Setting the Debye temperature of NaCl (rock salt) by adjusting the share of Cl replaced by Br

Problem: at which share of Cl replaced by Br does the Debye temperature of NaCl (rock salt) reach 226 K, within 3 K? I answer this with PBEsol calculations in VASP 6.6.1. Runs are only possible at 0, 25, 50, 75 and 100 %.

I start at 0 %, which gives 314 K. Starting from the extreme setting gave a value that is too high, so I move inward to 50 %. The result is 254 K.

The straight line through the last two runs crosses the target at about 73 %. I therefore calculate at 75 %, the nearest setting, which yields 233 K. Since the last step helped but did not reach the target, I go further, to 100 %. The result is 218 K. No setting meets the tolerance. 75 % and 100 % are neighbours and bracket the target of 226 K, yet both miss it. I take 75 % as the closest, with 233 K, and note that linear interpolation puts the target at about 87 %.

I collect all of these runs in the following table, in the order in which I made them.

```
share replaced (%)	elastic Debye temperature (K)
0	314
50	254
75	233
100	218
```